Searching among crystals of four elements for a given transverse speed of sound

We are given 9 crystals of four elements and wish to find one whose transverse speed of sound lies within 0.1 km/s of 1.9 km/s. The transverse speed of sound is computed for a single candidate at a time, with PBEsol in the unnamed plane-wave code.

From earlier calculations, the volume per atom of each candidate is already known, as listed below.

| candidate | structure | volume per atom (Å³) |
|---|---|---|
| Y3Sc2InAs6 | P3m1 | 22.26 |
| AlAgSiTe4 | I-4 | 29.54 |
| NaLuRhSb | F-43m | 18.56 |
| Al2Cu2TeS3 | C2 | 19.96 |
| SrCaSn2O6 | P4/mmm | 13.18 |
| CaLa2SiO6 | R-3 | 12.21 |
| Zr2TaC2N | P3m1 | 11.85 |
| Sc3Al3Ga2Ru | P-62m | 17.28 |
| RbCeSeO | Pmm2 | 30.48 |

In earlier results for crystals of four elements, those with a larger volume per atom have mostly had a lower transverse speed of sound, so we choose candidates with this in mind.

1. Starting with NaLuRhSb, the calculation gives 2.2 km/s.
2. That is too high, so we turn to a crystal with a larger volume per atom: Al2Cu2TeS3, whose volume per atom is 19.96 Å³. It gives 2.8 km/s.
3. With Al2Cu2TeS3 the value has moved the wrong way, which shows that the volume per atom is not the only factor. We carry on with the search. Since the value is too high, we choose AlAgSiTe4, with a larger volume per atom of 29.54 Å³, and obtain 1.9 km/s.

So this is the crystal we were seeking, and no further candidates need be examined.